The volume per atom of MoP (WC type) is to be brought to 14.41 Å³, within 0.02 Å³, by adjusting the pressure. All runs use r2SCAN in the unnamed plane-wave code. The admissible settings are limited to 0, 2, 4 and 6 GPa.

The first run, at 6 GPa, gives 14.06 Å³. At this stage the result is too low. It is known that pressure lowers the volume per atom. The search therefore moves to 2 GPa, where the value is 14.29 Å³. From the last two runs, a linear estimate puts the target at approximately −0.1 GPa. The nearest setting that can be used is 0 GPa, which gives 14.42 Å³. With this result inside the tolerance, the search stops.